Fermi velocity of Ag (hcp) as a function of strain along [0001] under uniaxial stress

The target is a Fermi velocity of 12.588 ×10⁵ m/s ± 0.009 ×10⁵ m/s for Ag (hcp). The required strain along [0001] under uniaxial stress is found from PBE runs in VASP. Calculations are available only at -1, -0.5, 0, +0.5 and +1 %.

The run at 0 % returns 12.654 ×10⁵ m/s. Too high, but the trend is not yet known. A second run at +0.5 % yields 12.703 ×10⁵ m/s. The linear estimate is about -0.67 %. Its nearest available setting, -0.5 %, returns 12.614 ×10⁵ m/s. From a straight line through the last two points, the target lies near -0.79 %. The run at -1 %, closest to it, yields 12.585 ×10⁵ m/s. This satisfies the tolerance, and the search is complete after four runs.